### Effective electron mass as the selection criterion among crystals of three elements

Among 12 crystals of three elements, one with an effective electron mass of 0.320 mₑ, within 0.030 mₑ, was sought. Candidates were calculated one after another with PBE+D3 in CP2K. Before these calculations, the structures were relaxed with PBE+D3(BJ).

The band gap of each candidate was known from earlier calculations and is listed below.

| candidate | structure | band gap (eV) |
|---|---|---|
| Sn4Se7S | Pm | 0.39 |
| GaInSe2 | R3m | 0.32 |
| Ga3InS4 | P3m1 | 1.18 |
| Ag2SO4 | Fddd | 1.18 |
| In2SeS | R3m | 0.46 |
| Sb4Te3S3 | Cm | 0.53 |
| Na2SO4 | Fddd | 5.18 |
| Rb5PCl2 | P4/mmm | 0.41 |
| CdSn3O4 | P4mm | 0.40 |
| ZnI2O6 | P3 | 2.76 |
| GaIn3Se4 | Pm | 0.33 |
| InClO | Pmmn | 2.36 |

The search drew on earlier results for crystals of three elements, in which a larger band gap mostly coincided with a larger effective electron mass.

First, Ga3InS4 was calculated. Its effective electron mass came out as 0.176 mₑ.

Too low. A larger band gap was sought, and InClO, at 2.36 eV, gave 0.325 mₑ.

It matched 0.320 mₑ within the tolerance, which identified it as the crystal looked for. The search took two runs.